## Matching a required mean nearest-neighbour distance within a set of crystals of space group P6_3mc

Our goal is a crystal with a mean nearest-neighbour distance of 1.9497 Å, allowing 0.0300 Å either way. There are 9 crystals of space group P6_3mc to choose from, and each calculation, done with PBE in the unnamed plane-wave code, covers one of them. The table below gives the mean atomic mass of each candidate, which is known beforehand.

\begin{tabular}{lr}
\hline
candidate & mean atomic mass (u) \\
\hline
TaSiC2 & 58.26 \\
ZnTe & 96.49 \\
La7Ir3 & 154.90 \\
NaSnP & 57.56 \\
Ti2AlN3 & 27.46 \\
CdS & 72.23 \\
MgCu6O4 & 42.69 \\
TiNbAlC & 44.94 \\
La7Co3 & 114.92 \\
\hline
\end{tabular}

Earlier results for crystals of space group P6_3mc show that those with a higher mean atomic mass mostly have a larger mean nearest-neighbour distance. We use this to guide the choice. We start with MgCu6O4, which gives 1.9967 Å. Since the result exceeds the target, the next candidate has a lower mean atomic mass. This is Ti2AlN3 (27.46 u), which gives 1.9455 Å. This crystal meets the target, and we have found it after two runs.